Screening crystals that contain aluminium for minimum direct gap

Which of 11 crystals that contain aluminium has a minimum direct gap of 2.4 eV, within 0.1 eV? Candidates are calculated one after another with r2SCAN+D3(BJ) in VASP 6.6.1. Structural relaxation preceded these calculations and was done with PBEsol. Below, the candidates appear with their mean atomic mass, which is known in advance.

```
candidate           mean atomic mass (u)
Al3In2As4P (Imm2)                  64.12
AlInAsP (P3m1)                     61.92
Al2CS (P3m1)                       24.51
Al4C3 (R-3m)                       20.57
GaAlSb2 (R3m)                      85.06
Al2SbP (P3m1)                      51.67
AlGaInAs3 (Imm2)                   72.72
Al2In4As3P3 (Pmm2)                 69.24
Al2SbP (R3m)                       51.67
ZnAl4CdO8 (Cm)                     29.55
Al5GaSb3As3 (Pm)                   66.22
```

Earlier results for crystals that contain aluminium show that those with a higher mean atomic mass mostly have a smaller minimum direct gap. This guides the choice among the candidates.

AlInAsP comes first. Its minimum direct gap is 1.8 eV. The value is below the target. A candidate with a lower mean atomic mass, Al2SbP (R3m) at 51.67 u, gives 0.9 eV. Al2SbP (R3m) does not follow the rule of thumb: its result lies further from the target. The mean atomic mass is only part of the picture. With the result too low, Al4C3 is chosen for its lower mean atomic mass of 20.57 u. It returns 2.4 eV. Here the crystal that was looked for is found, and no further candidates are needed.